Which of 11 point defects in crystals that contain selenium has a change in volume per atom of 1.272 %, within 0.100 %? The change in volume per atom is calculated one candidate at a time with PBE in CP2K.

Earlier calculations provide the distance to the site's neighbours for all candidates. They are listed here.

\begin{tabular}{lrrr}
\hline
candidate & crystal structure & defect & mean distance to neighbours (Å) \\
\hline
ZnIn2Se4 & I-42m & 25\% Si & 2.334 \\
TeSe5 & P1 & Bi-doped, cell of 30 atoms & 2.772 \\
ZrHf3Se8 & P-4m2 & 12.5\% Cl & 2.753 \\
Sn2Pb5Se3S4 & Imm2 & 12.5\% P & 2.922 \\
In2SeS2 & C2 & 25\% Br & 3.170 \\
Zn4Te2SeS & Amm2 & 25\% Cu & 2.497 \\
Al2GaInSe6 & Cm & 16.7\% Ge & 2.549 \\
Ge2SnTe2Se & P3m1 & Sb-doped, cell of 24 atoms & 2.799 \\
ZrHfSeC & R3m & 25\% P, −2.4\% biaxial strain in the (0001) plane & 2.727 \\
PbSe & rock salt & 6.25\% Bi & 3.049 \\
Cd2Pb2Se3S & Pm & 25\% Ga & 2.881 \\
\hline
\end{tabular}

In earlier results for point defects in crystals that contain selenium, distance to the site's neighbours and change in volume per atom mostly rise together. We pick candidates with this in mind. We start with ZrHfSeC with 25% P, which gives −1.487 %. The value is below the target, so we pick a larger distance to the site's neighbours. Sn2Pb5Se3S4 with 12.5% P has 2.922 Å and gives −0.847 %. The result falls short of the target. We move to PbSe with 6.25% Bi, with a larger distance to the site's neighbours of 3.049 Å, and get −0.220 %. Too low. Next is In2SeS2 with 25% Br, whose distance to the site's neighbours is larger at 3.170 Å. The result is 10.076 %. The search ends without a match. Based on the results so far and the search rule, the wanted crystal should have a distance to the site's neighbours between 3.049 Å and 3.170 Å. No untried candidate falls in that range. The closest result was for PbSe with 6.25% Bi, at −0.220 %.